This search looks for the biaxial strain in the (001) plane that brings the density of SnTe (rock salt) to 6.396 g/cm³ within 0.030 g/cm³, using SevenNet 0.13.0 with SevenNet-0. The settings available for a run are -1.5, 0, +1.5 and +3 %, and nothing in between.

Running at 0 % first, we obtain 6.215 g/cm³. The result so far is too low. Since stretching a crystal usually lowers its density, the next run moves to -1.5 %, which gives 6.382 g/cm³. Since the value is within the tolerance, the workflow stops at this point.